## HfSnO4 (Cmmm): choosing the biaxial strain in the (001) plane to reach a given minimum direct gap

Calculations with GPAW at the PBE0@PBE level were used to find the biaxial strain in the (001) plane for which the minimum direct gap of HfSnO4 (Cmmm) lies within 0.010 eV of 4.686 eV. All structures had first been relaxed using PBEsol. Only a fixed set of settings could be run, namely 0, +0.8, +1.6 and +2.4 %.

The first run, at 0 %, gave 4.918 eV. Since the first result, taken at the outermost setting, was too high, only one direction was left to explore. The next run used +1.6 % and returned 4.767 eV. A linear estimate from the last two results puts the target near +2.46 %. I used the closest available setting, +2.4 %, which gave 4.689 eV. Since this value lies within the tolerance, no further runs were needed, and the search took three runs in total.

The complete sequence of runs is given below.

\begin{tabular}{lr}
\hline
strain (\%) & minimum direct gap (eV) \\
\hline
0 & 4.918 \\
1.6 & 4.767 \\
2.4 & 4.689 \\
\hline
\end{tabular}